For ZrWO5 (Pm), the biaxial strain in the (100) plane was sought at which the volume per atom equals 13.41 Å³ to within 0.06 Å³, using UPET with PET-MAD-S 1.6. Runs can be carried out at -4.5, -3, -1.5 and 0 % and at no other settings.

The first run, at −3 %, gave 13.04 Å³. Because stretching a crystal usually gives it more volume, a result that is too low indicates on which side the next setting lies. −1.5 % was therefore run, giving 13.28 Å³.

Joining the last two results by a straight line puts the target at roughly −0.7 %. At 0 %, the nearest available setting, the result was 13.56 Å³. Neither −1.5 % nor 0 % gives a result within the tolerance of the target, although 13.41 Å³ lies between the two. No further settings are available between them. The best result is 13.28 Å³, obtained with −1.5 %, and the target corresponds to about −0.8 % on a straight line between the two results.